# Adjusting biaxial strain in the (0001) plane to reach a chosen volume per atom in Ba3Mn2IrO9 (R3m)

Task: find the biaxial strain in the (0001) plane at which the volume per atom of Ba3Mn2IrO9 (R3m) reached 12.74 Å³, within 0.04 Å³. Calculations were run with PBEsol in Quantum ESPRESSO. Only the settings -4.5, -3, -1.5 and 0 % were available for runs.

First run at -3 %: 12.45 Å³.

Since the value was too low and stretching a crystal usually gives it more volume, the setting was moved to -1.5 %. That run gave 12.72 Å³. The search ended here, since the result was inside the tolerance. Total: two runs.